The task is to find which of 13 crystals of space group P4/mmm has a formation energy of -2.15 eV/atom, within 0.10 eV/atom. We shall calculate the formation energy with PBE in SIESTA, taking one candidate after another. Here is the mean nearest-neighbour distance of each candidate, as found in earlier calculations.

```
candidate   mean nearest-neighbour distance (Å)
SrSi2PbO6                                 2.016
W2F5                                      1.998
LiTi2GaO6                                 2.073
K2ZrMoO6                                  2.156
NaLiAl2Se4                                2.644
Ba2HfTiO6                                 2.194
NiRuGe2                                   2.602
ScInN2                                    2.311
Rb2BrCl                                   3.516
Cu2AgPd                                   2.676
Ti2RuMo                                   2.698
NiRuSi4                                   2.386
TiTaC2                                    2.199
```

In earlier results for crystals of space group P4/mmm, the mean nearest-neighbour distance and the formation energy mostly rise together, with a larger mean nearest-neighbour distance going with a higher formation energy. This tells us which candidate to pick. We start with Ti2RuMo, whose formation energy comes out as -0.42 eV/atom. Since the value is too high, we look for a smaller mean nearest-neighbour distance. SrSi2PbO6 has 2.016 Å, and its result is -2.29 eV/atom. A straight line through the last two results puts the target at a mean nearest-neighbour distance of about 2.067 Å. Of the crystals left, LiTi2GaO6 comes nearest, with 2.073 Å, and it gives -2.17 eV/atom. This lies within the tolerance, so we have found our crystal after three runs.